The question is which biaxial strain in the (001) plane brings the volume per atom of SrZrAl2O6 (Imm2) to 10.75 Å³, within 0.02 Å³. It is answered with PBE in VASP. Values are available at -0.8, 0, +0.8 and +1.6 %. Other settings have no entries.

The search begins at 0 %, with a result of 10.63 Å³. The value so far is too low. Since stretching a crystal usually gives it more volume, the next run uses +0.8 %. It gives 10.75 Å³. This is close enough to 10.75 Å³. The search is complete.